**Finding the biaxial strain in the (11-20) plane that gives LiF (wurtzite) a wanted in-plane stress**

Question: at what biaxial strain in the (11-20) plane is the in-plane stress of LiF (wurtzite) equal to 0.772 GPa, within 0.100 GPa? Method: PBEsol calculations with VASP. The choice is limited to -2, -1, +1 and +2 %, the only settings at which runs can be made.

We start at +2 % and get 1.563 GPa. Because more stretching needs more tensile stress, a value that is too high points to -1 %. That run gives -0.652 GPa. Draw a straight line through the last two results: it hits the target near +0.9 %. The nearest setting we can use is +1 %, and it gives 0.746 GPa. That is close enough to 0.772 GPa, so we stop.

Here are all the runs from this text, in the order they were carried out.

```
strain (%)  in-plane stress (GPa)
2                           1.563
-1                         -0.652
1                           0.746
```